Using GPAW with PBEsol, a series of runs for V3B4 (Immm) was made to locate the biaxial strain in the (001) plane that gives a strain normal to the plane of −0.558 % to within 0.060 %. Runs are restricted to -1.6, -0.8, +0.8 and +1.6 %.

At +0.8 %, the initial value is −0.290 %. Given that a crystal that is stretched in a plane usually gets thinner across it, and that the value so far is too high, the next setting is +1.6 %. It gives −0.572 %.

With this value inside the tolerance, the search is complete. By interpolation, the setting that gives exactly −0.558 % is close to +1.560 %.